The question here is which of 11 films that contain silicon has a minimum direct gap of 1.73 eV, within 0.10 eV. The minimum direct gap was calculated with PBE in Quantum ESPRESSO 7.5, for one candidate at a time. From earlier calculations, the mean nearest-neighbour distance of each candidate is known. We list these values here.

```
candidate	crystal structure	film	mean nearest-neighbour distance (Å)
SiGe2Pb3(11-20)	P3m1	4.5 Å	2.7300
Si5Ge2C(100)	I-4	5.3 Å	2.1152
SiGeO4(010)	P2_1/c	6.6 Å	1.7728
Y2Si2O7(110)	C2/m	5.4 Å	1.7432
MgSiO3(10-11)	R-3	8.0 Å	1.7812
SiO2(001)	P4_12_12	8.9 Å	1.5959
Si2GeN4(010)	P2_1/m	7.5 Å	1.7156
Si4Cl(111)	–	13 Å, H-capped, Cl at the surface	2.2491
CdSiSbN(11-20)	P3m1	3.9 Å	1.9993
SiCO4(010)	Cc	3.9 Å	1.4314
ZnSiO3(100)	C2/m	5.9 Å	1.7285
```

Earlier results for films that contain silicon show that those with a larger mean nearest-neighbour distance mostly have a smaller minimum direct gap. We use this to guide the choice of candidates. A first calculation for SiO2(001) gives 3.66 eV. This is too high, so the next candidate should have a larger mean nearest-neighbour distance. We chose CdSiSbN(11-20), with a mean nearest-neighbour distance of 1.9993 Å, which gives 1.75 eV. This crystal satisfies the target of 1.73 eV, which ends the search.